# Searching crystals of space group R3 that contain oxygen for a crystal with a target band gap

Among 11 crystals of space group R3 that contain oxygen, I searched for one whose band gap is 2.9 eV to within 0.1 eV. Each candidate was calculated separately with PBEsol in FLEUR. All structures used here had first been relaxed with LDA. Known mean atomic mass of the candidates:

| candidate | mean atomic mass (u) |
|---|---|
| SrSc2TiO6 | 32.1 |
| YScAl2O6 | 28.4 |
| LuGaIn2O6 | 57.0 |
| ScGaIn2O6 | 44.0 |
| GaIn2BiO6 | 60.4 |
| Mg2TiGeO6 | 26.5 |
| AlGa2InO6 | 37.7 |
| ScAl2GaO6 | 26.5 |
| Sc2AlInO6 | 32.8 |
| ScIn3O6 | 48.5 |
| YAl3O6 | 26.6 |

Earlier results for crystals of space group R3 that contain oxygen link the two properties: a higher mean atomic mass mostly means a smaller band gap. I pick the candidate accordingly. Starting candidate: Sc2AlInO6, result 3.7 eV. The result is above the target. Next came AlGa2InO6, with a higher mean atomic mass of 37.7 u, which gave 2.9 eV. With this result inside the tolerance, I have found the crystal, after two runs.